This search looks for the shear strain between [001] and [110] that gives Ca4Bi2O (I4/mmm) a band gap of 1.416 eV, with a tolerance of 0.010 eV. All runs use HSE06 in the unnamed code. Runs are available only at 0, +2.25, +4.5 and +6.75 %.

At +4.5 %, the first result is 1.346 eV. This is too low, and one run does not show which way to go. A second run at 0 % gives 1.458 eV. By a straight line through the two latest values, the target lies at about +1.7 %. At +2.25 %, the nearest setting, the result is 1.415 eV. This is within the tolerance. The search ends after three runs.